For TaAl6Cu2Mo2 (Cm), the aim is to locate the biaxial strain in the (001) plane at which the in-plane stress equals 2.224 GPa within 0.300 GPa. The runs below were done with PET-OMat-S in UPET 0.3.1. For this question the available runs cover -1.6, -0.8, +0.8 and +1.6 % only.

At -0.8 %, the starting point, the calculation yields -1.247 GPa.

The value so far is too low, and since more stretching needs more tensile stress, the next setting to try is +1.6 %, which gives 2.405 GPa.

This result lies within the tolerance, and the search ends.

Between the runs, the value should pass through exactly 2.224 GPa at about +1.481 %.